Problem: find the isotropic strain for which the volume per atom of CsSnI3 (P4/mbm) is 45.72 Å³, within 0.06 Å³. Method: calculations with PBEsol, carried out in the unnamed plane-wave code. We are restricted to runs at 0, +0.26, +0.37 and +2.42 %.

The first run, at +2.42 %, gives 48.70 Å³.

It is known that a stretched lattice has more volume per atom. Since the value so far is too high, this points the search toward +0.37 %, and that setting gives 45.83 Å³.

A linear estimate based on the last two runs gives about +0.29 %. Running at the nearest setting, +0.26 %, yields 45.68 Å³.

This meets the target of 45.72 Å³ within the tolerance, and the search ends.